A target band gap among crystals that contain zinc

To find a crystal with a band gap of 1.25 eV, within 0.06 eV, among 10 crystals that contain zinc, we calculate the band gap of the candidates one by one, with LDA in GPAW 26.7.0. The crystal structures were relaxed beforehand with PBEsol. Each candidate's mean atomic mass is known in advance. Here they are.

| candidate | structure | mean atomic mass (u) |
|---|---|---|
| ZnSnO3 | R-3 | 46 |
| Zn4Se3S | P3m1 | 66 |
| ZnCd5TeSe5 | Cm | 96 |
| Mg2Zn2SiGeO8 | Cm | 29 |
| MgZn2O3 | Cm | 34 |
| ZnCdSeS | Pm | 72 |
| Zn6As2PBr3 | P1 | 68 |
| MgZn3Se2S2 | P3m1 | 55 |
| Zn4AgPd3 | R-3m | 86 |
| ZnBeGaCuS4 | I-4 | 42 |

Among crystals that contain zinc, a higher mean atomic mass has mostly gone with a smaller band gap in earlier results. We use this to decide which candidate to try.

We start with ZnCd5TeSe5, which gives 0.28 eV.

The value falls short, so we go to Zn4Se3S, whose mean atomic mass of 66 u is lower. We obtain 1.21 eV.

This crystal satisfies the requirement, and we can stop after two runs.